# Searching among crystals of two elements for a prescribed maximum zone-centre phonon frequency without LO shift

Which of 8 crystals of two elements has a maximum zone-centre phonon frequency without LO shift of 229 cm⁻¹, within 10 cm⁻¹, is examined here with r2SCAN in GPAW 26.7.0, the maximum zone-centre phonon frequency without LO shift being calculated for one candidate at a time. For each candidate, the volume per atom obtained in earlier calculations is given in the table below.

| candidate | structure | volume per atom (Å³) |
|---|---|---|
| AlPd | CsCl type | 14.29 |
| BAs | zinc blende | 13.70 |
| AlAs | rock salt | 18.27 |
| Si3Sn | R-3m | 24.89 |
| AlPt | CsCl type | 14.50 |
| PdTe | NiAs type | 21.70 |
| SrTl | CsCl type | 33.64 |
| AlAg | CsCl type | 16.40 |

The choice of candidates was guided by earlier results for crystals of two elements, according to which those with a larger volume per atom mostly show a lower maximum zone-centre phonon frequency without LO shift. The first candidate is AlAg, for which a maximum zone-centre phonon frequency without LO shift of 188 cm⁻¹ is obtained. This result is too low, so a crystal with a smaller volume per atom is taken next: AlPt, with a volume per atom of 14.50 Å³. It gives 223 cm⁻¹. This crystal is therefore the one that was sought, and the search was concluded after two runs.